Among 15 crystals that contain aluminium, we look for a formation energy of −1.8742 eV/atom, within 0.1000 eV/atom. The formation energy of each candidate is calculated in turn, with PBEsol in CP2K.

The table below lists the mean nearest-neighbour distance of each candidate, taken from earlier calculations.

\begin{tabular}{lrr}
\hline
candidate & structure & mean nearest-neighbour distance (Å) \\
\hline
Sc3Al2N5 & C2/m & 2.09 \\
AlSi2O6 & C222 & 1.63 \\
Sc2AlN3 & C2/m & 2.13 \\
YAlO3 & R-3c & 1.96 \\
BaZrAl8 & C2/m & 2.71 \\
Sc5AlN6 & P31m & 2.05 \\
AlGa2In3Sb6 & C2 & 2.73 \\
Al2Ga2PN3 & Pm & 1.97 \\
Li3Al2NiO6 & C2/m & 1.94 \\
MnAl2RePb2 & P-4m2 & 2.70 \\
GaAlN2 & R3m & 1.91 \\
TiAlPt2 & P4/mmm & 2.67 \\
TiAl5Cu & P4/mmm & 2.57 \\
AlAuS2 & I-42d & 2.33 \\
ZrAl2 & cubic Laves & 2.80 \\
\hline
\end{tabular}

For crystals that contain aluminium, earlier results give a useful rule: the mean nearest-neighbour distance and the formation energy mostly rise together, so a larger mean nearest-neighbour distance points to a higher formation energy. We let this guide the search. The first candidate is Li3Al2NiO6, and its formation energy comes out as −2.3162 eV/atom. The result is below the target, so the next candidate should have a larger mean nearest-neighbour distance. We take Sc3Al2N5, whose mean nearest-neighbour distance is 2.09 Å, and get −1.7631 eV/atom. A linear estimate from the last two results points to a mean nearest-neighbour distance near 2.06 Å. The closest remaining candidate is Sc5AlN6 (2.05 Å), which gives −1.8405 eV/atom. So this crystal fits the target within the tolerance, and we stop here.